The question addressed is at which share of Zn replaced by Mg the mean nearest-neighbour distance of ZnAlSbTe (R3m) comes to 2.65 Å, within 0.01 Å. It is answered with PBEsol calculations in VASP. The available settings are limited to 0, 33.3, 66.7 and 100 %.

The search is started at 0 %, where 2.63 Å is obtained. The first run was made at one end of the available settings, and its value was too low. Only settings on one side remain, so 33.3 % was run next. It gave 2.65 Å. This lies within the tolerance of the target, and the search is stopped here.